The question is at which biaxial strain in the (110) plane the Fermi velocity of Ti (fcc) comes to 3.431 ×10⁵ m/s, within 0.010 ×10⁵ m/s. The runs use LAK in VASP 6.6.1. The crystal structures were relaxed beforehand with PBE, a different method. Only the settings -3, -1.5, 0, +1.5 and +3 % can be computed.

At 0 %, the first run gives 3.546 ×10⁵ m/s. The value so far is too high. A second run follows at −1.5 %, to see which way to go. Result: 3.607 ×10⁵ m/s. Drawing a straight line through the last two results points to about +2.8 %. The next run is at +3 %, the nearest possible. It gives 3.430 ×10⁵ m/s. This matches 3.431 ×10⁵ m/s within the tolerance. The search stops after three runs.